A crystal with a set ionisation energy, sought among films that contain indium

A search is made among 12 films that contain indium for an ionisation energy of 5.699 eV, within 0.040 eV. One candidate at a time is calculated, with PBE+D3(BJ) in GPAW. The crystal structures had been relaxed with a different method, PBE, before these calculations.

Values of band gap from earlier calculations are given for each candidate in the table below.

```json
[
  {"candidate": "In2AsP(110)", "crystal structure": "I-42d", "film": "8.6 Å", "band gap (eV)": 0.99},
  {"candidate": "Ga3In2P5(100)", "crystal structure": "Imm2", "film": "6.0 Å", "band gap (eV)": 0.70},
  {"candidate": "InSb(110)", "crystal structure": "zinc blende", "film": "4.7 Å", "band gap (eV)": 1.04},
  {"candidate": "In3SbAsP(11-20)", "crystal structure": "P3m1", "film": "8.9 Å", "band gap (eV)": 0.82},
  {"candidate": "AlIn2As2P(010)", "crystal structure": "Cm", "film": "8.4 Å", "band gap (eV)": 1.26},
  {"candidate": "GaInSbP(11-20)", "crystal structure": "P3m1", "film": "8.5 Å", "band gap (eV)": 0.97},
  {"candidate": "In2SeS(100)", "crystal structure": "Pmn2_1", "film": "8.2 Å", "band gap (eV)": 1.31},
  {"candidate": "AlGaInAs3(11-20)", "crystal structure": "P3m1", "film": "8.3 Å", "band gap (eV)": 1.17},
  {"candidate": "GaInO3(0001)", "crystal structure": "R-3", "film": "19.1 Å", "band gap (eV)": 1.53},
  {"candidate": "AlInP2(11-20)", "crystal structure": "R3m", "film": "4.0 Å", "band gap (eV)": 2.08},
  {"candidate": "In4CdAs4S(11-20)", "crystal structure": "R3m", "film": "6.5 Å", "band gap (eV)": 0.73},
  {"candidate": "InCuSe2(100)", "crystal structure": "Pmn2_1", "film": "8.3 Å", "band gap (eV)": 0.41}
]
```

Among films that contain indium, a larger band gap has mostly gone with a higher ionisation energy in earlier results. The choice is guided by this.

A first calculation, for GaInSbP(11-20), gives 4.714 eV. The value lies below the target. A larger band gap is therefore sought, and AlInP2(11-20), at 2.08 eV, gives 5.756 eV. The result is too high, so a crystal with a smaller band gap is taken next: GaInO3(0001), with 1.53 eV. It gives 6.207 eV. Against the rule of thumb, GaInO3(0001) moved the result away from the target. Clearly the band gap is not the only factor, and the search goes on. To bring the result down, InSb(110) is calculated next, with a smaller band gap of 1.04 eV. It gives 4.803 eV. Linear estimate: a band gap of about 1.35 eV. Nearest remaining candidate: In2SeS(100), at 1.31 eV. Result: 5.702 eV. This crystal matches the target, so the search is stopped. Total: five runs.